We want to know at which share of S replaced by P the lattice parameter c of NbSeS (R3m) comes to 17.87 Å, allowing 0.03 Å either way. PBE+D3(BJ) calculations in VASP 6.6.1 will tell us. You can only run the calculation at the following settings: 0, 8.33, 14.29 and 25 %.

Starting at 8.33 %, we obtain 18.03 Å.
The result is too high, but a single run cannot tell us which way to move. A second run at 14.29 % gives 17.93 Å.
This is an improvement, but not yet enough, so we continue to 25 % and get 17.78 Å.
None of the available settings works. The results for the neighbouring settings 14.29 % and 25 % lie on either side of 17.87 Å, each outside the tolerance. The best we can offer is 14.29 %, at 17.93 Å. A straight line between the two results gives about 18.6 % for the target.